The aim here is to find the biaxial strain in the (110) plane at which Zn2SeS (P-4m2) has a minimum direct gap of 2.311 eV, to within 0.010 eV. The runs were done with G0W0@PBEsol in VASP. Structures were relaxed with PBE first, and the properties were then calculated on those fixed structures with a different method. Bear in mind that we can only look at 0, +0.8, +1.6 and +2.4 %, since those are the settings for which runs can be done here.

Starting from 0 %, the first result is 2.391 eV.

The first run sat at one end of the available settings and its value came out too high. That leaves only the settings on one side, so the next run uses +0.8 %, which gives 2.317 eV. This is within the tolerance of the target, so the search stops here after two runs.